## Search over biaxial strain in the (0001) plane for a wanted strain normal to the plane in AlGaIn2N4 (P3m1)

Goal: the biaxial strain in the (0001) plane at which AlGaIn2N4 (P3m1) has a strain normal to the plane of 0.33 %, within 0.06 %. Calculations with PBEsol in VASP. Only -1, -0.5, +0.5 and +1 % are available as settings.

Beginning at -1 %: 0.63 %. Value too high. Because a crystal that is stretched in a plane usually gets thinner across it, the search moves to -0.5 %. Result: 0.32 %. The target of 0.33 % is met within tolerance, so the search stops here. For exactly 0.33 %, interpolation between runs gives about -0.516 %.